This section looks for a lattice parameter a of 6.492 Å among 10 crystals of space group P4_322, with a tolerance of 0.020 Å. Calculations use PBE+U in VASP and are done one by one. The mean atomic mass of each candidate is already known. It is listed below.

| candidate | mean atomic mass (u) |
|---|---|
| NaVSbO4 | 37 |
| LiNbCoO4 | 32 |
| NbTlFeO4 | 60 |
| VTlSbO4 | 63 |
| TaMnAgO4 | 58 |
| NaCrFeO4 | 28 |
| NbCoAgO4 | 46 |
| NaNbMnO4 | 34 |
| ZnCrCdO4 | 42 |
| MnZnNiO4 | 35 |

Earlier results for crystals of space group P4_322 show that those with a higher mean atomic mass mostly have a larger lattice parameter a. This guides the choice.

NaCrFeO4 is calculated first. The lattice parameter a is 6.157 Å. This is too low. A crystal with a higher mean atomic mass is next: NbCoAgO4, with 46 u. It gives 6.465 Å. To bring the value up, a crystal with a higher mean atomic mass is chosen. This is TaMnAgO4 (58 u), which gives 6.487 Å. This meets the target of 6.492 Å. The search ends here.